The question is which of 12 crystals of space group P3m1 that contain tin has a density of 10.18 g/cm³, within 0.30 g/cm³. We calculate the density with MACE-MPA-0 in MACE, one candidate at a time. Below is the mean atomic mass of each candidate, which is available before any of the new calculations.

| candidate | mean atomic mass (u) |
|---|---|
| Si7Sn9 | 79 |
| ZrSnC2 | 58 |
| Si7GeSnC7 | 30 |
| Ge5Sn3 | 90 |
| Ge2Sn2Pb3C3 | 104 |
| V7GeSnC7 | 40 |
| AuPdSnBi | 158 |
| CuAgAu4Sn6 | 139 |
| MgCdSn8Se10 | 94 |
| Si4SnC3 | 33 |
| ZnSn3S4 | 69 |
| Si12Sn3C | 44 |

Within crystals of space group P3m1 that contain tin, earlier results link a higher mean atomic mass to a higher density in most cases. This relation shapes the choice of candidates. The search begins with MgCdSn8Se10, with a density of 4.75 g/cm³. Since the value is too low, we picked AuPdSnBi, which has a higher mean atomic mass of 158 u. The result is 11.16 g/cm³. From a linear estimate through the last two points, the target corresponds to a mean atomic mass near 148 u. The closest candidate left is CuAgAu4Sn6, at 139 u, which yields 9.99 g/cm³. This is within the tolerance, so this crystal is the one sought.